For PtReTe2S2 (Imm2), we search for the biaxial strain in the (100) plane that gives a density of 7.89 g/cm³, within 0.02 g/cm³, using PET-OMat-S as implemented in UPET. We compute this quantity only at -2, -1, 0, +1 and +2 %.

The search begins at 0 %, which yields 7.95 g/cm³. Because stretching a crystal usually lowers its density and the present value is too high, we choose +1 % as the next setting. It gives 7.84 g/cm³. The results for 0 % and +1 % enclose the target of 7.89 g/cm³, but the available settings do not allow a closer approach. The nearest result comes from +1 % and equals 7.84 g/cm³. Linear interpolation gives an estimate of about +0.5 % for the target.